**Identification of a crystal with a given effective hole mass among crystals that contain aluminium**

This entry searches 16 crystals that contain aluminium for an effective hole mass of 2.2 mₑ, allowing a deviation of 0.1 mₑ. Each candidate is calculated separately with revPBE in GPAW. The table below gives, for each candidate, the band gap obtained in earlier calculations.

```
candidate           band gap (eV)
AlGaInP3 (Imm2)              1.34
ScAl2GaN4 (P3m1)             2.92
ScAlGaN3 (Imm2)              1.71
AlGa2B3P3N3 (P31m)           0.65
Al2GaB3P3N3 (P31m)           0.94
CaHfAl2O6 (P4/mmm)           2.20
Al2GaInO6 (R3)               2.87
Al3GaSb3As (R3m)             0.34
YAlGaN3 (Imm2)               1.29
AlInO3 (R-3c)                1.97
YAl2GaO6 (R3)                3.90
Al3GaSb2As2 (Cmm2)           0.44
Al3GaSbAs3 (R3m)             0.61
BaHfAl2O6 (P4/mmm)           2.07
AlP (zinc blende)            1.72
AlGaInN3 (Imm2)              1.12
```

The selection is guided by a trend found earlier for crystals that contain aluminium: those with a larger band gap tend to have a larger effective hole mass. For CaHfAl2O6, the first candidate, the calculation yields 0.9 mₑ. A larger band gap is called for, as the last value was too low. For ScAl2GaN4, with a band gap of 2.92 eV, the calculation gives 0.7 mₑ. The outcome for ScAl2GaN4 departs from what the band gap would suggest, moving away from the target. With this in mind, the search is continued. A larger band gap is called for, as the last value was too low. For YAl2GaO6, with a band gap of 3.90 eV, the calculation gives 2.2 mₑ. Its value lies within the tolerance, and this crystal is accordingly the one that was sought. The search required three runs.